Sought is the pressure that brings the density of MgAu2F12 (P-4m2) to 4.880 g/cm³, to within 0.020 g/cm³, as calculated with rev-vdW-DF2 in VASP. Runs can be done only at 0, 0.5, 1, 1.5 and 2 GPa.

To begin, 0 GPa is tried, giving 4.608 g/cm³. Known from physics: pressure raises the density. With the current value too low, the search moves to 1 GPa and obtains 4.798 g/cm³. By a linear estimate from the last two runs, the target lies near 1.43 GPa. The closest setting available, 1.5 GPa, gives 4.873 g/cm³. This is within the tolerance, so the search ends here.